Using VASP with PBE, we calculate the band gap of 12 crystals that contain indium one at a time, until one reaches 0.66 eV within 0.06 eV. The crystal structures used here had been relaxed beforehand with PBEsol.

We already know the mean atomic mass of each crystal, and the table gives these values.

```
candidate     structure  mean atomic mass (u)
Al5InAs4P2         Pmm2                  50.9
Cr2InCuSe6           R3                  75.6
AlInP2             P3m1                  50.9
Ga2InHg3C3        P-62m                  99.1
In2O3            P3_121                  55.5
Sc5InN6            C2/m                  35.3
In2NiAg         Heusler                  99.1
GaInO3              R3c                  46.5
CaInAs              R3m                  76.6
AlGa2InSb3As         Cm                  90.2
Ga3In2P5            R3m                  59.4
AlInSe3             R3c                  75.7
```

In earlier results for crystals that contain indium, crystals whose mean atomic mass is higher mostly have a band gap that is smaller. This gives us a reasonable order in which to try the candidates.

Our starting candidate is In2NiAg. Its band gap turns out to be 0.00 eV.

The result is below the target. We therefore choose a candidate with a lower mean atomic mass, namely CaInAs at 76.6 u, and obtain 0.00 eV.

We are below the target, and a crystal with a lower mean atomic mass comes next: In2O3, at 55.5 u. Its result is 0.37 eV.

A linear estimate gives a mean atomic mass of about 39.0 u. Among the remaining candidates, Sc5InN6 comes closest at 35.3 u. It gives 0.63 eV.

With this, the target of 0.66 eV is met, and the search among the crystals ends.